The task is to find, among 13 crystals that contain gold, a crystal with a longitudinal speed of sound of 4.874 km/s to within 0.080 km/s. Each candidate is calculated in turn with PET-OMAD-S in UPET. The volume per atom of each candidate is known from earlier calculations and is listed in the following table.

| candidate | volume per atom (Å³) |
|---|---|
| In2Au2Te3S (C2) | 29.585 |
| Sr3Ca3Zn2Au2 (Amm2) | 29.495 |
| AuSb2 (Pa-3) | 24.755 |
| AuSbS2 (R-3m) | 19.803 |
| AgAu (P4/mmm) | 16.753 |
| ScAuSi (half-Heusler) | 19.107 |
| Ti2CuAu (P4mm) | 15.106 |
| AgAu3 (Cu3Au type) | 16.846 |
| Au3Pd2Ir (C2/m) | 15.575 |
| LaAu (CsCl type) | 25.902 |
| Sc3Au2Rh (P-3m1) | 17.973 |
| Li2Cd4AuPt (R3m) | 17.223 |
| CuAg4AuSn6 (R-3) | 21.752 |

Since earlier results for crystals that contain gold show a larger volume per atom mostly accompanying a lower longitudinal speed of sound, the search among them relied on this tendency.

1. We begin with Sc3Au2Rh, which gives 4.229 km/s.
2. The result is below the target, so Ti2CuAu, with a smaller volume per atom of 15.106 Å³, is calculated next and gives 4.848 km/s.

Since this result lies within the tolerance, the crystal is the one sought, and no further candidates were needed.